# Screening crystals of space group C2/m for a specified minimum direct gap

Which of 8 crystals of space group C2/m has a minimum direct gap of 0.52 eV, within 0.04 eV? The minimum direct gap is calculated for one candidate at a time with LDA in GPAW. Structure relaxation was done separately, with r2SCAN+rVV10, before these calculations.

For all candidates, the mean atomic mass is known beforehand:

```
candidate   mean atomic mass (u)
NiPS3                         37
PtSnSe4                      105
GeSnBi4Te8                   146
SnBiSbTe4                    137
GeBiSbTe4                    131
GeSnSb4Te8                   121
AlB2N3                        15
PdGeS3                        55
```

For crystals of space group C2/m, previous results link a higher mean atomic mass to a smaller minimum direct gap in most cases, which informs the next choice.

1. For AlB2N3, the first candidate, the minimum direct gap comes out as 2.93 eV.
2. The result exceeds the target. Next is a crystal with a higher mean atomic mass, GeSnBi4Te8 (146 u), which gives 0.54 eV.

The target value 0.52 eV is met by this crystal, and the search stops.